**Locating a required ionisation energy among films with (10-11) faces**

From a set of 12 films with (10-11) faces, a crystal with an ionisation energy of 6.1 eV, within 0.2 eV, is to be found. For this, PBE calculations in GPAW are carried out on one candidate after another.

Values of the mean nearest-neighbour distance from earlier calculations are available for all candidates and are collected below.

```
candidate	crystal structure	film	mean nearest-neighbour distance (Å)
BaCd2As2(10-11)	P-3m1	10.6 Å	2.8336
BaCd2Sb2(10-11)	P-3m1	11.2 Å	2.9847
In2S3(10-11)	R-3c	5.5 Å	2.4705
Sc2O3(10-11)	R-3c	8.9 Å	2.0004
GeO2(10-11)	P3_221	10.5 Å	1.7645
In2O3(10-11)	R-3c	9.2 Å	2.0784
Te(10-11)	P3_121	9.5 Å	2.8738
Li3Bi(10-11)	P6_3/mmc	11.2 Å	2.7312
TiO2(10-11)	P3_121	7.8 Å	1.8207
B6P(10-11)	R-3m	9.5 Å	1.7560
ZnSnO3(10-11)	R-3	8.9 Å	2.0037
MgSiO3(10-11)	R-3	7.9 Å	1.7881
```

In earlier results for films with (10-11) faces, the mean nearest-neighbour distances and ionisation energies mostly move in opposite directions: a larger mean nearest-neighbour distance goes with a lower ionisation energy. The search draws on this.

The first crystal taken up is Li3Bi(10-11), and its ionisation energy is found to be 3.3 eV. Because the result lies below the target, the choice falls on a crystal with a smaller mean nearest-neighbour distance, namely TiO2(10-11) (1.8207 Å). The calculated value is 7.9 eV. A straight line through the last two results puts the target at a mean nearest-neighbour distance of about 2.1770 Å. Of the remaining candidates, In2O3(10-11) comes closest (2.0784 Å), and it gives 6.6 eV. As the value is too high, a candidate with a larger mean nearest-neighbour distance is selected, namely In2S3(10-11), with 2.4705 Å. Its result is 6.1 eV. This satisfies the tolerance, so the crystal is the one sought. The search required four runs in total.